The target is a density of 4.21 g/cm³ for Ti8Al4CN3 (P-3m1), within 0.01 g/cm³. The setting to vary is the biaxial strain in the (10-10) plane. Each run uses PBE in Quantum ESPRESSO 7.5. The choice of setting is limited to -0.75, 0, +0.75 and +1.5 %.

At +0.75 %, the first run gives 4.17 g/cm³. So far the value is too low. Since stretching a crystal usually lowers its density, we move to 0 %. The result is 4.21 g/cm³. This is within the tolerance. The search ends.